Among 13 crystals that contain hydrogen, you look for an effective hole mass of 0.41 mₑ, with a tolerance of 0.02 mₑ. The calculations run one by one in SIESTA with PBEsol.

Earlier calculations give the minimum direct gap for every candidate. We collect these values in the following table.

| candidate | minimum direct gap (eV) |
|---|---|
| SnH5CI3N2 (Amm2) | 0.557 |
| CsCaH3 (cubic perovskite) | 2.898 |
| InHF2 (P4/mmm) | 1.724 |
| ScH2F (P4/mmm) | 2.025 |
| LiTeH (Pmc2_1) | 1.909 |
| LiHF2 (R-3m) | 8.228 |
| CsBaH3 (cubic perovskite) | 1.961 |
| Sr2H2BrCl (P4mm) | 3.932 |
| ScBiH6 (Fm-3m) | 1.705 |
| NaTlH2O2 (Pm) | 2.278 |
| KMgH3 (cubic perovskite) | 4.421 |
| Na4LiH5 (I4/mmm) | 3.737 |
| ScHF2 (P4/mmm) | 2.856 |

Past results for crystals that contain hydrogen guide the search. In these crystals a larger minimum direct gap mostly means a larger effective hole mass.

First you compute InHF2 and get 0.58 mₑ. That is too high, so the next candidate has a smaller minimum direct gap: ScBiH6, with 1.705 eV. It gives 0.40 mₑ. The value is close enough to 0.41 mₑ, so this crystal is the answer.